This report tracks a search among 13 crystals that contain copper for a maximum zone-centre phonon frequency without LO shift of 213 cm⁻¹ within 10 cm⁻¹, using MACE-MPA-0 in MACE, one candidate per run.

Known mean nearest-neighbour distance of the candidates, from earlier calculations:

| candidate | structure | mean nearest-neighbour distance (Å) |
|---|---|---|
| Cu2PtRh | I-4m2 | 2.6585 |
| Al3CuP2Te2 | P-4m2 | 2.4665 |
| CuAg | CsCl type | 2.6993 |
| NiCu2Pt | R3m | 2.5564 |
| Ca8ZnCuO10 | R-3m | 2.3476 |
| CdCuSn2O6 | R3 | 2.0964 |
| AlCoCu | Pmmm | 2.4001 |
| Ti2GaCuO6 | P4/mmm | 2.0731 |
| Ca2CuAsO4 | P4/mmm | 2.1398 |
| GdYCuO4 | Cmcm | 2.1305 |
| CuRu | P4/mmm | 2.5862 |
| NiCuS2 | P-6m2 | 2.1880 |
| CuPd3 | I4/mmm | 2.7360 |

Among crystals that contain copper, a larger mean nearest-neighbour distance has mostly gone with a lower maximum zone-centre phonon frequency without LO shift in earlier results, and the choice follows this. CdCuSn2O6 comes first and gives 552 cm⁻¹. Above target. The next candidate, NiCu2Pt, has a larger mean nearest-neighbour distance of 2.5564 Å and gives 251 cm⁻¹. A straight line through the last two results puts the target at a mean nearest-neighbour distance of about 2.6145 Å. Of the remaining candidates, CuRu comes nearest (2.5862 Å) and gives 220 cm⁻¹. This is the crystal that was looked for, and the search ends.